We search for the volume per atom at which the pressure of Ti (Pm-3m) reaches 4 GPa within 1 GPa, computing each run with LDA in VASP. The setup permits runs at 14.365, 15.368, 16.037, 16.728, 17.373, 18.041 and 18.709 Å³. No intermediate or further settings enter the calculation.

We start at 17.373 Å³ and obtain -4 GPa. So far the value is too low. We know that a smaller volume means a higher pressure. The next run therefore uses 16.728 Å³ and returns 0 GPa. From a linear estimate through the last two points, the target lies at about 16.08 Å³. At the nearest setting, 16.037 Å³, we find 4 GPa. The result meets the target of 4 GPa within the tolerance, so the search stops here.